The question was at which share of K replaced by Na the volume per atom of K3AuO (Pm-3m) reaches 21.124 Å³, within 0.500 Å³. I answered it with PBE calculations in SIESTA. The setup allows runs at 0, 16.7, 66.7, 83.3 and 100 %, but not at any other setting.

I started at 66.7 %, which gave 22.971 Å³. Since the value was too high and a single run gives no direction, I tried 83.3 % next and got 21.174 Å³. Since that falls inside the tolerance, no further runs were needed. In total it took two runs.